# Finding the biaxial strain in the (0001) plane that gives Ga3AlN4 (P3m1) a chosen band gap

Here we search for the biaxial strain in the (0001) plane that brings the band gap of Ga3AlN4 (P3m1) to 2.344 eV, to within 0.020 eV. Each trial is a calculation with PBE+D3(BJ) in ABINIT 10.8.3. The structures used here were not relaxed with the same method but had been relaxed beforehand with PBEsol. Only 0, +1, +2 and +3 % are available as settings for the runs, and any answer must be chosen from among them.

Our first calculation, at 0 %, yields 2.385 eV.

Since the first run sat at the edge of the available settings and its value was too high, all remaining candidates lie on one side. Of these, +1 % comes next, and it gives 2.332 eV. That result is close enough to the target, 2.344 eV, and the search ends after two runs.